**A crystal with a set band gap among crystals with the fluorite structure**

Goal: find among 8 crystals with the fluorite structure one with a band gap of 6.1 eV within 0.3 eV. Candidates are calculated one after another using GLLB-SC in GPAW. Structures come from an earlier relaxation with r2SCAN.

Already available for all candidates: the mean atomic mass.

```
candidate  mean atomic mass (u)
HfO2                       70.2
SrF2                       41.9
CdF2                       50.1
SrI2                      113.8
HgF2                       79.5
BaCl2                      69.4
ZrO2                       41.1
CaF2                       26.0
```

Among crystals with the fluorite structure, a higher mean atomic mass mostly goes with a smaller band gap. This is known from earlier results. The search uses it to pick candidates.

HgF2 is calculated first. It gives 3.1 eV.

The value is too low, so the search moves to a lower mean atomic mass. CdF2 has 50.1 u, and its result is 6.2 eV.

This is the crystal that was looked for. The search ends here.